On finding a specified volume per atom among crystals of four elements

Calculations with rigid-ion Morse in LAMMPS are used to find, among 14 crystals of four elements, one with a volume per atom of 13.718 Å³ within 0.200 Å³. Each calculation treats a single candidate.

The candidates are listed below with their mean atomic mass, which is known beforehand.

```
candidate	structure	mean atomic mass (u)
Mg4Zn3NiO8	P3m1	30.0
Si2GeSnO8	R3m	31.3
Si2GeSn3O12	P2	37.6
MgZrTiO5	Amm2	30.4
Ca2TiSnO6	I4/m	34.3
BaCaSn2O6	P4mm	51.1
ZrGe2SnO8	C222	40.3
MgSi2SnO7	C2	28.3
CaLi2GeO4	I-42m	23.8
Ba2Zr2Ge3O12	R-3	45.6
MgFe4NiO8	R3m	31.0
BaSrTi2O6	R-3m	41.7
BaCaSn2O6	I-42m	51.1
Sr3ZrSn2O9	P4/mmm	49.0
```

Within crystals of four elements, those with a higher mean atomic mass have in earlier results mostly shown a larger volume per atom. The next candidate is chosen with this in mind.

The first candidate is Ca2TiSnO6, whose volume per atom comes out as 11.900 Å³. Since the value is too low, the search moves to a higher mean atomic mass and takes ZrGe2SnO8 (40.3 u), which yields 11.995 Å³. This is too low, so a crystal with a higher mean atomic mass is taken next: Ba2Zr2Ge3O12, with a mean atomic mass of 45.6 u. It gives 12.546 Å³. The value lies below the target. Choosing a higher mean atomic mass, the next candidate is BaCaSn2O6 (P4mm) at 51.1 u, giving 13.524 Å³. This is the crystal that was looked for, and the search stops here.